### The mean nearest-neighbour distance of WMo3S8 (single layer) as a function of biaxial strain in its plane

To pin down the biaxial strain in its plane at which WMo3S8 (single layer) had a mean nearest-neighbour distance of 2.4066 Å, within 0.0010 Å, a series of PET-MAD-S 1.6 runs was made in UPET. Only a fixed set of settings was available for the simulations: 0, +0.8, +1.6 and +3.2 %.

The first run, at +3.2 %, gave 2.4334 Å. The value so far was too high. Since stretching a crystal usually moves its atoms apart, the next run used +0.8 %, which gave 2.4142 Å. A straight line through the last two runs reached the target at about −0.15 %. The nearest available setting was 0 %, which gave 2.4072 Å. This matched 2.4066 Å closely enough, and the search was complete.

The table that follows records all the runs in the order they took place.

| strain (%) | mean nearest-neighbour distance (Å) |
|---|---|
| 3.2 | 2.4334 |
| 0.8 | 2.4142 |
| 0 | 2.4072 |